Among 9 crystals that contain phosphorus, which one has a density of states near the Fermi level of 0.44 states/eV per atom (within 0.02 states/eV per atom)? We compute candidates singly with optB88-vdW in CP2K. A relaxation with r2SCAN provides the crystal structures used here. We start from the known mean atomic mass of all candidates:

| candidate | mean atomic mass (u) |
|---|---|
| MoP (Cmcm) | 63 |
| ScAl2GaP4 (P4/mmm) | 37 |
| KNi2Sb2P2 (Immm) | 66 |
| WP2 (C2/m) | 82 |
| TaNb3AsP3 (Cm) | 78 |
| GaWP (C2) | 95 |
| Al4PN3 (P3m1) | 23 |
| SrPd2BiP (I4mm) | 108 |
| LaIrP (I4_1md) | 121 |

We let earlier results guide the choice: for crystals that contain phosphorus, the density of states near the Fermi level is mostly higher where the mean atomic mass is higher.

First we compute GaWP and find a density of states near the Fermi level of 0.29 states/eV per atom. Too low, so we turn to a higher mean atomic mass and pick LaIrP (121 u). The result is 0.64 states/eV per atom. A straight line through the last two results places the target at a mean atomic mass of about 106 u. Among the remaining candidates, SrPd2BiP comes nearest, with 108 u, and gives 0.44 states/eV per atom. With this the target 0.44 states/eV per atom is reached, and this crystal is our answer. The search uses three runs.